# The strain along [010] under uniaxial stress at which InAgBi (Imm2) reaches a target Fermi velocity

We sought the strain along [010] under uniaxial stress at which the Fermi velocity of InAgBi (Imm2) reaches 10.318 ×10⁵ m/s, within 0.030 ×10⁵ m/s, using r2SCAN+rVV10 calculations in VASP. Before these calculations, the structures were relaxed with r2SCAN, which is a different method. The accessible settings are restricted to -2, -1, 0, +1 and +2 %.

The first run, at 0 %, gave 9.883 ×10⁵ m/s.
The result fell short of the target. A second run at +1 % was needed to see which way to move, and it gave 10.095 ×10⁵ m/s.
The last two runs define a straight line that meets the target at roughly +2.1 %. The nearest setting we could use was +2 %, and it gave 10.315 ×10⁵ m/s.
This lies within the tolerance of the target value. No further runs are needed.